Sought here is the pressure at which ScAl3N4 (P3m1) attains a density of 3.465 g/cm³, within 0.010 g/cm³, as calculated with PET-OMAD-S in UPET 0.3.1. Only the following settings are available for the runs: 0, 4, 8 and 16 GPa.

The search begins at 0 GPa, which gives 3.326 g/cm³. Because pressure raises the density, a value that is too low calls for a move toward 4 GPa. The run there gives 3.399 g/cm³. Drawing a straight line through the last two results puts the target near 7.6 GPa, so the next run is at 8 GPa. It gives 3.468 g/cm³. That is close enough to 3.465 g/cm³, so the search stops after three runs.